### Finding the strain along [1-100] under uniaxial stress that gives CdZnS2 (P3m1) a chosen volume per atom

I tried to determine the strain along [1-100] under uniaxial stress at which CdZnS2 (P3m1) reaches a volume per atom of 22.31 Å³, allowing a deviation of 0.01 Å³. All runs were done with PET-MAD-S 1.6 in UPET 0.3.1. The settings available to me were -0.75, 0, +0.75 and +1.5 %, and no others.

I began with a run at +0.75 %, which gave 22.43 Å³.
The value so far was too high. Since stretching a crystal usually gives it more volume, I moved to 0 %, which gave 22.38 Å³.
A linear estimate from the last two runs put the target at about -1.05 %. I could not use that value exactly, so I ran -0.75 % instead and obtained 22.31 Å³.
The result is within the tolerance, which ended the search after three runs.

The runs I made, listed in the same order as I did them, are shown in this table.

```
strain (%),volume per atom (Å³)
0.75,22.43
0,22.38
-0.75,22.31
```